The task was to determine at which share of Sn replaced by Na SnO2 (rutile) has a lattice parameter c of 3.216 Å to within 0.001 Å. I answered it with PBEsol runs in the unnamed plane-wave code. In this setup, runs are possible only at 0, 6.25, 12.5 and 25 %.

I began with a run at 6.25 %, which gave 3.218 Å. With the value too high and only one run done, I chose 25 % as a probe. It gave 3.305 Å. Wrong direction. The run at 0 %, on the other side, gave 3.212 Å. I found no setting that gives 3.216 Å within the tolerance. The settings 0 % and 6.25 % are adjacent, and their results lie on either side of the target without reaching it. Of the two, 6.25 % comes closest with 3.218 Å. Interpolating linearly, the target would be reached at about 4.2 %.